The question is which biaxial strain in the (010) plane brings the maximum zone-centre phonon frequency without LO shift of In5As3P2 (Imm2) to 313.6 cm⁻¹ within 0.8 cm⁻¹. It is answered by runs with PET-MAD-S 1.6 in UPET 0.3.1. The available settings are limited to -1, 0, +1 and +2 %.

The first run, at 0 %, gives 315.1 cm⁻¹. This is too high. One run does not show which way to go, so a second run follows at −1 %. It gives 320.1 cm⁻¹.

The step went the wrong way. Next is +2 %, on the opposite side. It gives 307.3 cm⁻¹. The target lies somewhere between the runs at 0 % and +2 %. Next comes a run at +1 %, which gives 311.0 cm⁻¹. The settings 0 % and +1 % are neighbours. The target 313.6 cm⁻¹ lies between their results. Neither result is within the tolerance. The closest is 0 %, with 315.1 cm⁻¹. A straight line between the two results reaches 313.6 cm⁻¹ at about +0.4 %.